### How biaxial strain in the (0001) plane controls the density of NbWSeS3 (P3m1)

We look for the biaxial strain in the (0001) plane that gives NbWSeS3 (P3m1) a density of 6.87 g/cm³, to within 0.03 g/cm³. Each run is a PBE+D3(BJ) calculation in VASP. The choice of settings is fixed. Calculations can be done at -2.4, -1.2, 0, +1.2 and +2.4 %, and at no other values.

The search begins at 0 %, with a result of 6.73 g/cm³. Here the result is too low. It is known that stretching a crystal usually lowers its density. Following this, we try -2.4 %. It yields 7.03 g/cm³.

The linear estimate from the last two runs is -1.1 %. Nearest to that is -1.2 %, which gives 6.88 g/cm³. That is close enough to 6.87 g/cm³. The search stops after three runs.